A search of crystals of space group P-6m2 by shear modulus

I used EAM in LAMMPS to find which of 12 crystals of space group P-6m2 reaches a shear modulus of 49.4 GPa. The tolerance was 1.0 GPa, and each run covered one candidate. Earlier calculations give the mean nearest-neighbour distance of each candidate. Here they are:

| candidate | mean nearest-neighbour distance (Å) |
|---|---|
| FePt9 | 2.676 |
| FeCo2Ni | 2.505 |
| Co3Pd | 2.517 |
| Co2NiCu | 2.502 |
| Ni5Pd | 2.508 |
| NiAg9 | 2.814 |
| TiCo2Ag | 2.681 |
| Co2CuAg | 2.559 |
| CoCuAg2 | 2.719 |
| CoNiPd2 | 2.647 |
| FeCo2Pd | 2.526 |
| FeNi9 | 2.488 |

Earlier results tell us something about crystals of space group P-6m2. When the mean nearest-neighbour distance is larger, the shear modulus is mostly lower. I relied on that.

The first candidate is NiAg9. Its shear modulus comes out as 32.1 GPa.

That is too low. So the next candidate has a smaller mean nearest-neighbour distance: CoNiPd2, at 2.647 Å. It gives 49.9 GPa.

So this is the crystal that meets 49.4 GPa.